This section shows how the pressure needed for a minimum direct gap of 1.03 eV in Mg2Cd4Se3S3 (P3m1) can be found by calculation. We accept a deviation of 0.01 eV and use WC in Quantum ESPRESSO 7.5. The geometry of each crystal was fixed in advance by a relaxation with r2SCAN. Only the settings 0, 2, 4, 6 and 8 GPa are available for the calculations.

Our starting point is 0 GPa, which gives 0.88 eV.

With the first run at an end of the range and its result too low, the remaining candidates lie on one side. 2 GPa is run next and gives 0.94 eV.

We are still short of the target, although the direction is right. We therefore proceed to 4 GPa and find 0.99 eV.

The last two runs define a straight line, which crosses the target at approximately 5.6 GPa. At the nearest available setting, 6 GPa, we obtain 1.03 eV.

This is within the tolerance of the target, so the search ends here after four runs.

To close this part, the runs are shown once more in a single table, in the order in which they were done.

\begin{tabular}{lr}
\hline
pressure (GPa) & minimum direct gap (eV) \\
\hline
0 & 0.88 \\
2 & 0.94 \\
4 & 0.99 \\
6 & 1.03 \\
\hline
\end{tabular}